Screening crystals that contain indium for a given formation energy

Among 14 crystals that contain indium, one with a formation energy of −0.56 eV/atom, within 0.03 eV/atom, is sought. Calculations use r2SCAN in GPAW, for one candidate at a time.

We already know the mean atomic mass of every candidate. The values are listed here.

| candidate | mean atomic mass (u) |
|---|---|
| Ti6InSn (Pm-3) | 65.09 |
| In3AsPN (P3m1) | 77.39 |
| In2AuBi (F-43m) | 158.90 |
| In3SbAsP (Imm2) | 95.35 |
| InAg3Au3Sn (P-6m2) | 143.51 |
| InCdSbS (R3m) | 95.26 |
| InAg4Bi (P-6m2) | 125.88 |
| GaInSe2 (P4/mmm) | 85.62 |
| Al5InP4N2 (Pm) | 33.47 |
| In3SbAs2 (P3m1) | 102.68 |
| InPd2 (Pnma) | 109.22 |
| GaInS2 (I222) | 62.17 |
| ScAlIn2N4 (C2/m) | 44.70 |
| In3CuSb2Te2 (P-4m2) | 113.34 |

Earlier results for crystals that contain indium show that those with a higher mean atomic mass mostly have a higher formation energy. This guides the choice of candidate.

1. First comes GaInSe2. Its result is −0.47 eV/atom.
2. The value exceeds the target. A lower mean atomic mass is called for. In3AsPN has 77.39 u and gives −0.11 eV/atom.
3. The calculation for In3AsPN moved away from the target. So the rule based on the mean atomic mass does not always hold. The search proceeds. Since the result is too high, Al5InP4N2 comes next. Its mean atomic mass of 33.47 u is lower. The calculation gives −0.69 eV/atom.
4. A straight line through the last two results puts the target at a mean atomic mass of about 43.31 u. Of the crystals left, ScAlIn2N4 comes nearest, with 44.70 u. It gives −0.74 eV/atom.
5. This result goes the wrong way. By the rule of thumb, ScAlIn2N4 should have come closer. Clearly the mean atomic mass is not the only factor. The search continues. Since the result is too low, Ti6InSn comes next. Its mean atomic mass of 65.09 u is higher. The calculation gives −0.25 eV/atom.
6. A linear estimate from the last two results points to a mean atomic mass near 52.19 u. The closest remaining candidate is GaInS2 (62.17 u). Its result is −0.57 eV/atom.

This crystal meets the target of −0.56 eV/atom. No more candidates need testing.